# Which of the crystals of space group R-3m has the wanted volume per atom

The question was which of 15 crystals of space group R-3m had a volume per atom of 11.5 Å³, within 0.7 Å³. I calculated the volume per atom for one candidate at a time with PBE in VASP. The table below gives the known mean atomic mass of each candidate.

| candidate | mean atomic mass (u) |
|---|---|
| AgPd | 107 |
| MgSi3N2 | 23 |
| Be3S5 | 23 |
| AlNi3 | 51 |
| Sb2As3 | 94 |
| Ti3W2 | 102 |
| Al3Si2N3 | 22 |
| Ba2TeS | 109 |
| V3F | 43 |
| MgCd2Te3 | 105 |
| Ta2C3 | 80 |
| NaBeH2 | 9 |
| ScB2P3 | 27 |
| Tl3H2 | 123 |
| In3P2 | 81 |

Among crystals of space group R-3m, earlier results showed mean atomic mass and volume per atom mostly rising together: a higher mean atomic mass usually meant a larger volume per atom. This guided the choice.

1. First I calculated Ta2C3. Its volume per atom was 14.1 Å³.
2. Too high, so I moved to a lower mean atomic mass and tried AlNi3, whose mean atomic mass is 51 u. The result was 11.5 Å³.

That matched the target of 11.5 Å³ within the tolerance, which made this crystal the answer.